Calculations with PBEsol in VASP 6.6.1 are used to find at which pressure the isotopically pure lattice thermal conductivity at 300 K of MgMoN2 (P6_3/mmc) equals 72 W/(m K), within 2 W/(m K). Calculations are available only at 0, 4, 8, 12 and 16 GPa.

The first run, at 16 GPa, gives 106 W/(m K).

The search began at the end of the range of settings, where the result came out too high. This leaves settings on one side only. With 8 GPa the calculation gives 86 W/(m K).

On a straight line through the last two runs, the target falls at roughly 2.4 GPa. The next run is therefore at 4 GPa, which gives 77 W/(m K).

A straight line through the last two runs reaches the target at about 1.8 GPa. The nearest available setting is 0 GPa, which gives 68 W/(m K).

No available setting meets the target of 72 W/(m K). Its value lies between the results for the neighbouring settings 0 GPa and 4 GPa, but both miss the tolerance. The nearest is 0 GPa, at 68 W/(m K), and a linear interpolation places the target at about 1.8 GPa.